Which of 11 crystals that contain lithium has a mean nearest-neighbour distance of 2.17 Å? A deviation of up to 0.03 Å is accepted. The mean nearest-neighbour distance is computed with PBE in VASP, for one crystal after another.

Each candidate's mean atomic mass is available before the search starts. The values are as follows.

```
candidate,structure,mean atomic mass (u)
LiY2ZnIn2,P-6m2,80
LiAgCl2,R-3m,46
NaLiC2,C2/c,13
LiGa6Pd,P4/mmm,66
Li4Au2GePb,R3m,88
BaLiF3,cubic perovskite,40
Cs4LiAgBi2,Amm2,133
LiAg3Br2Cl2,P4mm,70
Na5LiF6,C2/m,20
Li3Ge2,P4/mbm,33
NaLi7O4,P-43m,11
```

Among crystals that contain lithium, a higher mean atomic mass mostly goes with a larger mean nearest-neighbour distance. The search uses this to choose the next candidate.

Li4Au2GePb is calculated first. It gives 2.69 Å. The value is too high. BaLiF3 is calculated next, because its mean atomic mass of 40 u is lower. The result is 2.18 Å. This crystal is the one that was looked for. The search ends here.